A crystal with an effective electron mass of 0.969 mₑ, within a tolerance of 0.030 mₑ, is sought among 11 crystals that contain magnesium. Calculations are performed one crystal at a time, with RPBE in GPAW 26.7.0. The geometries were taken from an earlier relaxation with PBEsol.

For each candidate, the band gap has been obtained in earlier calculations. These values are listed here.

| candidate | structure | band gap (eV) |
|---|---|---|
| MgTa2O6 | Cmmm | 2.629 |
| Mg4Hf2SiGeN8 | P1 | 2.817 |
| Mg2SiSnO6 | R3 | 3.721 |
| Mg4SiGeSn2N8 | P1 | 1.932 |
| MgCd4O5 | I-4 | 0.411 |
| MgPb2SeS2 | P-3m1 | 0.413 |
| MgZnSe2 | R3m | 1.849 |
| MgS | rock salt | 2.965 |
| Mg2ZnCdO4 | P3m1 | 1.117 |
| Mg2Pb4TeSe4S | Amm2 | 0.692 |
| MgTa2O6 | P-42_1m | 3.279 |

Earlier results for crystals that contain magnesium show that those with a larger band gap mostly have a larger effective electron mass. This is used to guide the choice of candidates.

MgPb2SeS2 was calculated first and yielded 0.267 mₑ. As the last result is too low, MgTa2O6 (Cmmm), with a larger band gap (2.629 eV), was calculated next and gave 0.964 mₑ. The search concludes with MgTa2O6 (Cmmm), for which 0.964 mₑ is obtained, within tolerance of the target.